Among 10 crystals that contain nickel, the workflow seeks one with a volume per atom within 0.100 Å³ of 13.195 Å³, calculating the volume per atom with PBEsol in the unnamed plane-wave code for one candidate at a time.

The mean atomic mass is available for all candidates beforehand:

| candidate | structure | mean atomic mass (u) |
|---|---|---|
| CdNi3N | Pm-3m | 60.5 |
| NiCu | R-3m | 61.1 |
| MnFeNi6 | Cmmm | 57.9 |
| TaNiIr | Pnma | 144.0 |
| Pr2TiNiO6 | Fm-3m | 48.4 |
| In4Ni5Cu2Ag2Pd3 | Cm | 88.4 |
| In2Ni3Sb | P6/mmm | 87.9 |
| Hf2CoNi3Si4 | Cm | 70.4 |
| Ni3Sn2O2 | R-3m | 63.6 |
| NiAg2PtRu4 | P4/mmm | 109.2 |

The choice is guided by earlier results for crystals that contain nickel: a higher mean atomic mass there mostly comes with a larger volume per atom.

Run 1: TaNiIr, giving 14.171 Å³.

The result lies above the target, so the search moves to a lower mean atomic mass. NiAg2PtRu4, at 109.2 u, gives 14.171 Å³.

Too high. A candidate with a lower mean atomic mass is next, In4Ni5Cu2Ag2Pd3 (88.4 u), which gives 14.329 Å³.

The step to In4Ni5Cu2Ag2Pd3 led away from the target, which shows that mean atomic mass is only a rough guide. The search proceeds. To lower the result, Hf2CoNi3Si4 is tried, with a lower mean atomic mass of 70.4 u. It gives 13.184 Å³.

This crystal is the one sought, and the search ends.